## Locating a target lattice thermal conductivity at 300 K for GeO2 (rutile) by varying the biaxial strain in the (100) plane

At what biaxial strain in the (100) plane does the lattice thermal conductivity at 300 K of GeO2 (rutile) come to 45.32 W/(m K), within a tolerance of 0.40 W/(m K)? This is settled by calculations at the PBEsol level in GPAW 26.7.0. Calculations are, however, available only at -0.75, 0, +0.75 and +1.5 %, so the answer must be drawn from these settings alone.

The calculation at 0 % returns 43.99 W/(m K). The result lies below the target, but one run cannot indicate the direction to move. A second run at +1.5 % gives 37.49 W/(m K). The last step went the wrong way, so the next run is at −0.75 %, on the other side. It gives 45.12 W/(m K). With the target met to within the tolerance, nothing further is required.